Which of these 10 crystals of space group R-3c reaches a maximum atomic spin moment of 0.91 μB, within 0.10 μB? We find out by running PBE in Quantum ESPRESSO 7.5 on one candidate after another.

For reference, these are the volumes per atom of the candidates from earlier calculations.

| candidate | volume per atom (Å³) |
|---|---|
| FeCO3 | 9.89 |
| TiBO3 | 9.51 |
| Cr2O3 | 9.74 |
| V2O3 | 9.73 |
| YFeO3 | 11.50 |
| YCrO3 | 11.08 |
| Fe2O3 | 8.77 |
| CoCO3 | 9.52 |
| MnCO3 | 10.52 |
| LaCrO3 | 11.84 |

The choice is guided by earlier results for crystals of space group R-3c, in which those with a larger volume per atom mostly have a larger maximum atomic spin moment.

1. Our first calculation, for CoCO3, gives 2.50 μB.
2. That is too high, so next we take a crystal with a smaller volume per atom: Fe2O3, whose volume per atom is 8.77 Å³. It gives 0.87 μB.

That matches 0.91 μB within the tolerance, so this crystal is our answer.